Matching a set effective hole mass within a group of crystals of space group P3m1

The task is to find a crystal among 9 crystals of space group P3m1 whose effective hole mass is 0.221 mₑ. A deviation of 0.030 mₑ is allowed. We calculate one candidate after another with PBEsol in VASP. The minimum direct gap of each candidate was calculated earlier. The next table gives these values.

| candidate | minimum direct gap (eV) |
|---|---|
| Cu2BrCl | 0.504 |
| SiGe2PbO8 | 1.242 |
| Mg3Zn2CdTe6 | 1.097 |
| CaMg2BiAs | 0.554 |
| CaZnHgTe3 | 0.429 |
| BaZrS3 | 1.469 |
| Zn4SeS3 | 1.556 |
| YAl2GaN4 | 2.258 |
| GaBSbP | 0.813 |

Earlier data on crystals of space group P3m1 help here. In these, the effective hole mass is mostly larger where the minimum direct gap is larger. This tells us which candidate to try. Mg3Zn2CdTe6 is calculated first. Its effective hole mass is 0.331 mₑ. The result is above the target. The next candidate should have a smaller minimum direct gap. We take GaBSbP, whose minimum direct gap is 0.813 eV. It gives 0.234 mₑ. The tolerance is met. We have found the crystal we were looking for.